For In2Ge2O7 (C2/m), I searched for the biaxial strain in the (001) plane that gives a mean nearest-neighbour distance of 1.843 Å within 0.001 Å, using PET-OMat-S in UPET 0.3.1. Only -1.5, 0, +1.5 and +3 % can be run, and nothing in between.

A first run at 0 % yields 1.839 Å. The value so far is too low. Since stretching a crystal usually moves its atoms apart, the next setting to try is +1.5 %, which gives 1.843 Å. This meets the target within the tolerance. Total: two runs.